**Tuning the strain normal to the plane of Na2BiSbO6 (R3) by biaxial strain in the (0001) plane**

The question is at which biaxial strain in the (0001) plane the strain normal to the plane of Na2BiSbO6 (R3) reaches 0.565 %, within 0.060 %. We answer it with PBE calculations in VASP 6.6.1. For this question, the choice is limited to -1, -0.5, +0.5 and +1 %, since those are the only settings at which runs are possible.

We start at +0.5 %. This gives −0.283 %. The current value is too low, and a crystal that is stretched in a plane usually gets thinner across it. This points to −0.5 % as the next setting. The run gives 0.288 %. From a linear estimate through the last two points, the target should be reached at roughly −0.99 %. Running at the nearest setting, −1 %, gives 0.579 %. That meets the target within the tolerance, which ends the search after three runs.